# Finding the pressure at which Li2TaSbO6 (R3) reaches a target lattice parameter c

Goal: find the pressure that gives Li2TaSbO6 (R3) a lattice parameter c of 13.5360 Å, to within 0.0100 Å. Method: vdW-DF-cx in SIESTA. Runs are possible only at 0, 3, 6, 9 and 12 GPa.

Starting at 0 GPa gives 13.7442 Å. The current result is too high. We know that pressure usually shortens the lattice parameters. So we move to 3 GPa. The result there is 13.6715 Å. A straight line through the last two runs reaches the target at about 8.6 GPa. The nearest available setting is 9 GPa. It gives 13.5416 Å. That is close enough to 13.5360 Å. We stop here.